Searching crystals that contain yttrium for a crystal with the minimum direct gap I need

The question is which of 8 crystals that contain yttrium has a minimum direct gap of 1.840 eV, within 0.100 eV. The minimum direct gap is calculated for one candidate at a time with GLLB-SC in GPAW 26.7.0. The geometries used here come from an earlier relaxation with LDA. The table below gives the mean atomic mass of each candidate, which is already available.

| candidate | mean atomic mass (u) |
|---|---|
| Y2BrNF2 (P-6m2) | 52 |
| YAlGa2N4 (Pm) | 39 |
| Y3In5N8 (Cmm2) | 60 |
| YSc3In2N6 (C2/m) | 45 |
| NaYF4 (R-3m) | 31 |
| YInAg2Te4 (I-4) | 116 |
| Y4Te4SeS (Imm2) | 98 |
| Y2InN3 (P-3m1) | 56 |

Among crystals that contain yttrium, earlier results indicate that a higher mean atomic mass usually goes with a smaller minimum direct gap. That trend is used to guide the search.

The search begins with Y3In5N8, for which the minimum direct gap is 2.160 eV. That is too high, so the next candidate should have a mean atomic mass that is higher: Y4Te4SeS, with 98 u. It gives 1.841 eV. That matches the target of 1.840 eV, and the search ends after two runs.